## Search over share of Ti replaced by V for a specified density of states near the Fermi level of TiSi (Pnma)

At what share of Ti replaced by V does TiSi (Pnma) have a density of states near the Fermi level of 0.443 states/eV per atom, within 0.006 states/eV per atom? This is determined by calculation, using PBE in the unnamed plane-wave code. The settings that can be calculated are 0, 6.25, 12.5 and 25 %. Values in between cannot be run.

Starting at 0 %, the value obtained is 0.424 states/eV per atom. The first result, taken at the end of the range, falls short of the target. That leaves settings on one side only, and 12.5 % is tried next, giving 0.468 states/eV per atom.

A straight line through the last two runs suggests 5.4 %. The nearest setting that can be used is 6.25 %, giving 0.443 states/eV per atom. The result is within tolerance of the target of 0.443 states/eV per atom, and the search closes here.